I want the biaxial strain in the (100) plane at which Si2GeSn3N8 (Pm) has a density of 5.228 g/cm³, to within 0.007 g/cm³. To find it, I run PBEsol calculations in VASP 6.6.1. The settings available to me are -0.75, 0, +0.75 and +1.5 %, and nothing in between.

At 0 % I obtain 5.280 g/cm³.

+0.75 % is the next setting I try, because the value is too high and stretching a crystal usually lowers its density. It yields 5.232 g/cm³.

With this I have met the target of 5.228 g/cm³ after two runs.